The aim is to find the share of P replaced by As at which the band gap of ZnSiP2 (I-42d) reaches 1.91 eV, within 0.02 eV. This is determined by calculations with evGW@r2SCAN in VASP. The crystal structures were relaxed beforehand with PBEsol, a different method from the one used for these values. Runs are restricted to the settings 0, 25, 50, 75 and 100 %.

The initial run is made at 100 % and gives 1.73 eV. The value from the first run was too low, and that run already used an extreme setting. So the search can only go one way. 50 % comes next and gives 1.90 eV. This satisfies the tolerance. In total the search comprised two runs.